Identifying, among crystals of three elements, a crystal of given effective hole mass

The task is to find which of 10 crystals of three elements has an effective hole mass of 0.658 mₑ, within 0.100 mₑ. The effective hole mass is calculated for one candidate at a time with vdW-DF2 in SIESTA 5.4.2. The crystal structures had been relaxed beforehand with PBE. The table below lists the band gap of each candidate, taken from earlier calculations.

```
candidate             band gap (eV)
Al5As3P2 (R3m)                  1.7
Zn3CdO4 (Amm2)                  0.4
VCoSi (half-Heusler)            0.6
Sc5GaN6 (C2/m)                  0.4
CrInO3 (R3c)                    1.2
Na3ICl2 (P-3m1)                 2.9
MgZn3O4 (P-43m)                 1.6
Ga5As2P3 (R3m)                  0.7
WSnO5 (Pmn2_1)                  0.9
Zn3As2O8 (C2/c)                 2.2
```

Earlier results show that for crystals of three elements the effective hole mass is mostly larger when the band gap is larger. The choice of candidates follows this trend. Starting with WSnO5, the calculated effective hole mass is 2.654 mₑ. The result is too high. The next candidate therefore has a smaller band gap: Zn3CdO4, at 0.4 eV, which gives 0.264 mₑ. With the value too low, the next choice is VCoSi, whose band gap of 0.6 eV is larger. The calculation gives 0.635 mₑ. This meets the target within the tolerance, and the crystal sought is thus identified.